We want to find, among 12 crystals of space group P6/mmm, one with a volume per atom of 16.5 Å³, give or take 0.8 Å³. I calculate the volume per atom with SCAN in GPAW for one candidate after the other.

Below, each candidate is listed with its mean atomic mass, which was known beforehand.

| candidate | mean atomic mass (u) |
|---|---|
| KAu5 | 170.66 |
| SrHg2 | 162.93 |
| SrAu5 | 178.75 |
| Ti | 47.87 |
| RbAu5 | 178.39 |
| NaAu5 | 167.97 |
| ZrB2 | 37.61 |
| SrIn2 | 105.75 |
| SrGa2 | 75.69 |
| TaB2 | 67.52 |
| VB2 | 24.19 |
| HfB2 | 66.70 |

What helps here is that, for crystals of space group P6/mmm, earlier results show a higher mean atomic mass mostly going with a larger volume per atom. I picked candidates on that basis.

1. I started with SrHg2, which gave 28.1 Å³.
2. The result lies above the target. The next candidate was SrGa2, with a lower mean atomic mass of 75.69 u, and it gave 25.6 Å³.
3. Since the result is above the target, I moved to a lower mean atomic mass and took VB2 (24.19 u), which gave 7.8 Å³.
4. From the two latest results, a straight line suggests a mean atomic mass of roughly 49.36 u. Among the remaining candidates, Ti is closest with 47.87 u. Its result was 16.9 Å³.

That matches the target of 16.5 Å³ within the tolerance, so this is the crystal I was looking for. It took four runs to find it.